We look for the biaxial strain in the (0001) plane that brings the mean nearest-neighbour distance of ZrHfN2 (P-6m2) to 2.2678 Å (tolerance 0.0030 Å), calculating with PBE in SIESTA. Calculations can be done at -1.5, 0, +1.5 and +3 % and at no other setting.

At 0 %, the result is 2.2854 Å.

So far the result is too high. We know that stretching a crystal usually moves its atoms apart. That points to -1.5 %, which gives 2.2681 Å. Close enough to the target of 2.2678 Å. The search ends after two runs.